Among 12 crystals that contain carbon, we seek one whose formation energy is -0.26 eV/atom, to within 0.03 eV/atom. Runs in VASP with PBE give the formation energy candidate by candidate.

Earlier calculations supply the volumes per atom listed here for all candidates.

| candidate | volume per atom (Å³) |
|---|---|
| Nb4SiCN2 (I4/mmm) | 12.48 |
| Ti2Ta2VC5 (R-3m) | 10.39 |
| LiTiC2O6 (R32) | 10.17 |
| SnC3O8 (P3m1) | 17.86 |
| TaNb4C2N3 (P-6m2) | 11.18 |
| LuAlHgC2 (P-4m2) | 16.58 |
| TaNbWC3 (Imm2) | 10.98 |
| Ta3NbC2N2 (P3m1) | 13.66 |
| Y3Ni7C2 (P6_3/mmc) | 13.19 |
| Mg8Ni4C (Fd-3m) | 16.12 |
| Ta2VC3 (Immm) | 10.60 |
| Ta4Fe2C (Fd-3m) | 14.21 |

The choice follows a trend seen in earlier results for crystals that contain carbon. Those with a larger volume per atom mostly have a higher formation energy.

1. The search begins with Ti2Ta2VC5, whose formation energy is -0.72 eV/atom.
2. Since the value is too low, we choose Nb4SiCN2, whose volume per atom is larger at 12.48 Å³. Its result is -0.39 eV/atom.
3. From a straight line through the last two points, the target falls at a volume per atom of about 13.30 Å³. We take Y3Ni7C2 (13.19 Å³), the nearest one left, and get -0.26 eV/atom.

The value falls within the tolerance, which makes this the crystal the search looks for.